I searched for the biaxial strain in the (0001) plane that gives SiC (P6_3mc) an effective electron mass of 0.452 mₑ, accepting a deviation of 0.005 mₑ. All runs used PBEsol with VASP. Runs are possible at 0, +1.5, +3 and +4.5 % and at no other settings.

At +3 %, the calculation gives 0.401 mₑ. Because the result is too low and the trend is not yet known, I ran a second calculation at 0 %. The result was 0.491 mₑ. A straight line through the last two runs reaches the target at about +1.3 %. The nearest available setting is +1.5 %, which gave 0.453 mₑ. This agrees with 0.452 mₑ within the tolerance, so no further runs are needed.